### Selection of a crystal with a target shear modulus from crystals of space group R3 that contain oxygen

Which of 12 crystals of space group R3 that contain oxygen has a shear modulus of 61.23 GPa, within 2.00 GPa? The candidates are calculated one by one with MACE-MPA-0+D3(BJ) in MACE.

The volume per atom of each candidate is known from earlier calculations and is listed below.

```
candidate  volume per atom (Å³)
ScIn3O6                    12.7
Ga2InBiO6                  11.7
Ca2TiSnO6                  12.9
LuScAl2O6                   9.9
ScAl2GaO6                   9.6
AlIn3O6                    11.7
YGaIn2O6                   12.5
Sc2AlInO6                  11.1
LaAl2GaO6                  10.5
LaScAl2O6                  10.5
YAl2GaO6                   10.1
LaSc2RuO6                  12.6
```

For crystals of space group R3 that contain oxygen, earlier results indicate that the shear modulus is mostly lower where the volume per atom is larger. The choice of the next candidate follows this.

The first crystal calculated is LaSc2RuO6, with the result 42.45 GPa. As the value falls short of the target, the next candidate is chosen with a smaller volume per atom. This is AlIn3O6 (11.7 Å³), which yields 78.44 GPa. The result lies above the target. Moving to a larger volume per atom, the next candidate is YGaIn2O6, at 12.5 Å³, and it gives 60.57 GPa. This crystal is therefore the one sought, and the search ends.